## Finding the pressure that gives Fe2NiRu (P4/mmm) the volume per atom we want

Here we're looking for the pressure that gives Fe2NiRu (P4/mmm) a volume per atom of 11.28 Å³, within 0.05 Å³. The calculations are done with MACE-MPA-0 in MACE 0.3.16. We can only run it at 0, 5, 10, 15 and 20 GPa, so those are the settings to pick from.

The first run, at 0 GPa, gives 12.30 Å³. So far the result is too high. The physics helps here: pressure lowers the volume per atom. Following that, we pick 5 GPa, which comes out at 11.98 Å³. If you draw a straight line through the last two points, it reaches the target near 15.9 GPa. So we go to 15 GPa, the closest available, and get 11.48 Å³. A straight line through the last two runs hits the target at about 19.0 GPa. The nearest setting we can use is 20 GPa, which gives 11.27 Å³. That's within the tolerance of the target, so we can stop here.